Which of these 12 crystals that contain phosphorus has an effective electron mass of 0.328 mₑ, within 0.030 mₑ? The effective electron mass is calculated for one candidate at a time with GLLB-SC in GPAW. The structures come from an earlier relaxation with PBE.

Here is the band gap of each candidate, from earlier calculations.

```
candidate  structure  band gap (eV)
Al4AsP3         Amm2            2.4
AlIn2P3         P3m1            2.1
AlGaAsP          R3m            1.9
Li3PS4         I-42m            4.9
AlGa4P5         Imm2            2.6
Al2InP3         P3m1            2.4
Ga2AsP           R3m            1.4
BaSrMg4P4      P-3m1            2.6
Ga8SbP7           Cm            0.7
GaPSe4           I-4            2.7
BaCd2P2        P-3m1            1.4
MgSiP2         I-42d            2.5
```

For crystals that contain phosphorus, the band gap and the effective electron mass have mostly risen together in earlier results. So we pick candidates with that in mind. We start with BaSrMg4P4 and get 0.546 mₑ. The last result sits above the target. Next comes AlGaAsP, with its smaller band gap of 1.9 eV, and it gives 0.135 mₑ. Drawing a straight line through the last two results, the target should lie near a band gap of 2.2 eV. The closest remaining candidate is AlIn2P3 (2.1 eV), which gave 0.125 mₑ. This time the band gap misled, and the result for AlIn2P3 moved away from the target. The search goes on. Since the result is too low, we turn to Al4AsP3, which has a larger band gap (2.4 eV). It gives 0.320 mₑ. This is the crystal we were looking for, so the search stops here.